The aim is to find the share of Ti replaced by Sn that brings the lattice parameter c of HfTi3O8 (P3m1) to 9.88 Å, within 0.02 Å. Each run is a PBE calculation in ABINIT. For reference, the available settings are 0, 33.3, 66.7 and 100 %, and no others.

At 33.3 %, the first calculation yields 10.01 Å. With the value too high and only one point so far, we add a run at 100 %, which gives 10.32 Å. A linear estimate based on the two most recent runs points to about 5 %. Running at the nearest setting, 0 %, gives 9.88 Å. This lies within the tolerance, so the search ends after three runs.

Below, the runs described in this text are set out in the order they were done.

| share replaced (%) | c (Å) |
|---|---|
| 33.3 | 10.01 |
| 100 | 10.32 |
| 0 | 9.88 |